The question is at which biaxial strain in the (001) plane the volume per atom of CsO2 (I4/mmm) reaches 22.6 Å³, within 0.1 Å³. I answered it with r2SCAN calculations in VASP. The settings available to me are -3.6, -2.4, -1.2 and 0 %, and nothing in between.

Starting at 0 %, I got 23.1 Å³. The current value is too high. The relevant fact here is that stretching a crystal usually gives it more volume. Following it, the next setting is −2.4 %. That run gives 22.1 Å³. The linear estimate from the last two runs is about −1.2 %. I used −1.2 %, the closest setting, and got 22.6 Å³. That is close enough to the target of 22.6 Å³, and I stopped there.

Below are all the runs I just described, in the order they were made.

| strain (%) | volume per atom (Å³) |
|---|---|
| 0 | 23.1 |
| −2.4 | 22.1 |
| −1.2 | 22.6 |